We're searching for the biaxial strain in the (0001) plane that gives ScInN2 (R-3m) a mean nearest-neighbour distance of 2.2629 Å, plus or minus 0.0010 Å, by running PBE in CP2K 2026.2 at several settings. The set of possible runs is limited to -2.4, -1.6, -0.8 and 0 %.

At 0 %, the first calculation comes out at 2.2905 Å. The value so far is too high. We know that stretching a crystal usually moves its atoms apart, so the next setting should lie on the side that corrects this. That points to -1.6 %, which gives 2.2717 Å. A straight line through the last two results hits the target at roughly -2.35 %. The nearest setting to that is -2.4 %, which gives 2.2624 Å. So the result falls within the tolerance, and the search is finished after three runs.

Here are all the runs described above, in the order they were made.

| strain (%) | mean nearest-neighbour distance (Å) |
|---|---|
| 0 | 2.2905 |
| -1.6 | 2.2717 |
| -2.4 | 2.2624 |